# Searching over pressure for a target mean nearest-neighbour distance in GaAs (zinc blende)

Here we search for one setting. What pressure brings the mean nearest-neighbour distance of GaAs (zinc blende) to 2.388 Å? We accept any result within 0.003 Å. The runs use UPET with PET-OMAD-S. We can only run the calculation at a fixed set of settings. These are 0, 2, 4 and 6 GPa.

Run one, at 0 GPa, gives 2.453 Å. So far the value is too high. Since pressure usually brings the atoms closer together, the search moves to 2 GPa. That run gives 2.429 Å. Draw a straight line through the last two runs. It reaches the target at about 5.4 GPa. The nearest available setting is 6 GPa. It gives 2.390 Å. This is within the tolerance, and the search ends. In total we made three runs.